Search for a target density of states near the Fermi level among crystals that contain niobium

Calculations with PBE in SIESTA, carried out for one candidate at a time, are used to find which of 13 crystals that contain niobium has a density of states near the Fermi level of 1.501 states/eV per atom within 0.040 states/eV per atom. Values of mean nearest-neighbour distance for the candidates, obtained in earlier calculations, are collected in the table below.

| candidate | structure | mean nearest-neighbour distance (Å) |
|---|---|---|
| NbWC | R3m | 2.149 |
| Ta2NbCN2 | P-6m2 | 2.236 |
| NbCr2WN2 | P4mm | 2.070 |
| NbSi2 | P6_422 | 2.592 |
| Nb3V2CN4 | Immm | 2.131 |
| SrCaNb2O6 | P4/mmm | 2.183 |
| Ta3Nb3Pb2 | R32 | 2.769 |
| Nb3Zn | Pmm2 | 2.691 |
| TaNbC2 | P-3m1 | 2.242 |
| TaNb3 | Fm-3m | 2.872 |
| Ta3Nb2C5 | R-3m | 2.235 |
| Nb2S5 | I4/mmm | 2.337 |
| ZrNbPb2O6 | P4/mmm | 2.223 |

Earlier results for crystals that contain niobium show that those with a larger mean nearest-neighbour distance mostly have a higher density of states near the Fermi level. This trend guides the choice of candidates.

The first candidate is Ta2NbCN2, with a density of states near the Fermi level of 0.408 states/eV per atom.

As the result falls short of the target, the next candidate has a larger mean nearest-neighbour distance. This is TaNb3, at 2.872 Å, which gives 1.494 states/eV per atom.

With its result inside the tolerance, this crystal is the one sought, and no further candidates are examined.